At what biaxial strain in the (001) plane does InCu7O4 (C2/m) have a band gap of 0.591 eV, to within 0.005 eV? I find out with calculations in VASP, using PBE. For this question I am restricted to runs at -1, -0.5, 0, +0.5 and +1 %.

A first calculation at 0 % yields 0.538 eV. This lies too low, but from one point I cannot tell which way the setting should move. A second run at -1 % gives 0.487 eV.

The linear estimate through the last two points is +1.04 %. Taking the nearest available setting, +1 %, I obtain 0.591 eV. This result lies close enough to 0.591 eV, and the search ends after three runs.